# Screening gallium-doped crystals that contain carbon for a chosen substitution energy

The task is to find which of 9 gallium-doped crystals that contain carbon has a substitution energy of −3.050 eV, within 0.080 eV. The substitution energy is calculated for one candidate at a time, with PBEsol in GPAW 26.7.0.

The distance to the site's neighbours of each candidate is known from earlier calculations. The table lists these values.

```json
[
  {"candidate": "Si2GeC", "crystal structure": "Pmn2_1", "defect": "Ga-doped, cell of 32 atoms", "mean distance to neighbours (Å)": 2.05},
  {"candidate": "Ge4SnC", "crystal structure": "P3m1", "defect": "Ga-doped, cell of 24 atoms", "mean distance to neighbours (Å)": 2.42},
  {"candidate": "SiGe2C", "crystal structure": "P-4m2", "defect": "Ga-doped, cell of 32 atoms", "mean distance to neighbours (Å)": 2.37},
  {"candidate": "MoSi4C5", "crystal structure": "P3m1", "defect": "Ga-doped, cell of 40 atoms", "mean distance to neighbours (Å)": 2.04},
  {"candidate": "Ge5C", "crystal structure": "I-4m2", "defect": "Ga-doped, cell of 30 atoms", "mean distance to neighbours (Å)": 2.54},
  {"candidate": "SnC", "crystal structure": "zinc blende", "defect": "Ga-doped, cell of 32 atoms", "mean distance to neighbours (Å)": 2.09},
  {"candidate": "GeC", "crystal structure": "P3m1", "defect": "Ga-doped, cell of 30 atoms", "mean distance to neighbours (Å)": 2.04},
  {"candidate": "Si3Ge2SnC2", "crystal structure": "R3m", "defect": "Ga-doped, cell of 32 atoms", "mean distance to neighbours (Å)": 2.09},
  {"candidate": "SnGeSiC", "crystal structure": "R3m", "defect": "Ga-doped, cell of 28 atoms", "mean distance to neighbours (Å)": 2.02}
]
```

Within gallium-doped crystals that contain carbon, the substitution energy is mostly lower where the distance to the site's neighbours is larger. This rule from earlier results directs the search.

Ga-doped SiGe2C is calculated first. It gives 0.433 eV. The result is too high. So the search turns to a larger distance to the site's neighbours. The choice is Ga-doped Ge5C, at 2.54 Å. Its result is −3.049 eV. The target of −3.050 eV is reached within the tolerance. This crystal is the answer, found after two runs.